At which thickness of a film with (111) faces does the band gap of Rb2TiCl6 (Fm-3m) come to 2.20 eV, within 0.01 eV? Runs with PBEsol in VASP were made to find out. Only the settings 5.7, 11.4, 17.1 and 22.8 Å were available for the runs.

The search began at 5.7 Å, which gave 2.29 eV. After the first run at an extreme setting gave a value that was too high, the search was limited to settings on one side. The result for 11.4 Å was 2.20 eV. The value lay within the tolerance, which ended the search.